### The minimum optical phonon frequency of MoGe2 (I4/mmm) as a function of biaxial strain in the (001) plane, and where it meets the target

At what biaxial strain in the (001) plane does the minimum optical phonon frequency of MoGe2 (I4/mmm) come to 201.03 cm⁻¹, within 0.80 cm⁻¹? Calculations with PBEsol in GPAW will settle this. It is worth stating the constraint explicitly: the only settings available for runs are -1, -0.5, 0, +0.5 and +1 %.

A first run at 0 % yields 194.12 cm⁻¹. We are too low, but one run does not show which direction raises the value. A second run at -1 % gives 200.76 cm⁻¹. The result is close enough to the target of 201.03 cm⁻¹, and no further runs are needed.